# Setting the bulk modulus of NaF (rock salt) by share of F replaced by H

The bulk modulus of NaF (rock salt) depends on the share of F replaced by H. Target: 42 GPa, tolerance 1 GPa. Each run is a rev-vdW-DF2 calculation in CP2K. The calculations cover 0, 25, 50 and 100 %. No other settings are available.

First run, at 50 %: 36 GPa. Too low. The direction is not yet known. A probe at 25 % gives 39 GPa. The step was too small. Going further, to 0 %, gives 42 GPa. That meets the target of 42 GPa within the tolerance. No further runs are needed.